To find a crystal among 8 crystals of space group P-31m whose degree of spin polarisation near the Fermi level equals 102 % within 4 %, we calculated the degree of spin polarisation near the Fermi level candidate by candidate using r2SCAN in the unnamed code. Each candidate's mean atomic mass was known beforehand and is given in the table below.

| candidate | mean atomic mass (u) |
|---|---|
| Mn2N | 41.29 |
| CaCo2O6 | 28.22 |
| Fe7Ni2 | 56.48 |
| CaRh2O6 | 37.99 |
| Co7Ni2 | 58.88 |
| Mn2ZnO6 | 30.14 |
| Ni2Rh7 | 93.08 |
| CaIr2O6 | 57.83 |

Since earlier results for crystals of space group P-31m show that a lower degree of spin polarisation near the Fermi level is mostly found where the mean atomic mass is higher, the search was directed accordingly. We began with CaRh2O6, for which the calculation yields 97 %. The value falls short of the target, and we therefore selected Mn2ZnO6, whose mean atomic mass of 30.14 u is lower. Its calculation gives 100 %. The crystal thus meets the target of 102 % within the tolerance and is the one the search was aimed at.